## The electron affinity of films with (010) faces: a targeted search

The aim is to find, among 13 films with (010) faces, a crystal whose electron affinity is 2.3 eV to within 0.2 eV. Candidates were calculated one after another using PBE in CP2K. All calculations start from structures relaxed with r2SCAN. Values of the band gap from earlier calculations are available for all candidates and are shown in the table.

```
candidate	crystal structure	film	band gap (eV)
Au2O3(010)	Fdd2	12.8 Å	0.283
Li3Al2GaO6(010)	C2/m	8.5 Å	3.443
ZrO2(010)	P2_1/c	7.8 Å	2.138
BaCSNCl(010)	P2_1/m	9.3 Å	4.042
Ta2O5(010)	Cmmm	13.1 Å	0.953
ScInN2(010)	Pmmn	4.6 Å	1.249
ZnCdTe2(010)	Cm	11.1 Å	1.479
LuScAlN3(010)	Imm2	4.5 Å	1.042
YGaIn2N4(010)	Cm	5.4 Å	0.553
NbAlO4(010)	Pbcn	5.6 Å	3.884
ZrHfO4(010)	Pmmn	7.1 Å	3.527
LaLuO3(010)	P2_1/m	5.6 Å	2.335
ZrGeO4(010)	Cmmm	13.4 Å	1.166
```

In earlier results for films with (010) faces, crystals with a larger band gap have mostly shown a smaller electron affinity. This observation is used to choose among the candidates.

For BaCSNCl(010), the first candidate, the calculated electron affinity is 1.7 eV.

To raise the result, a candidate with a smaller band gap is needed. ZrHfO4(010), at 3.527 eV, gives 2.4 eV.

This crystal meets the target within the tolerance and is the one sought.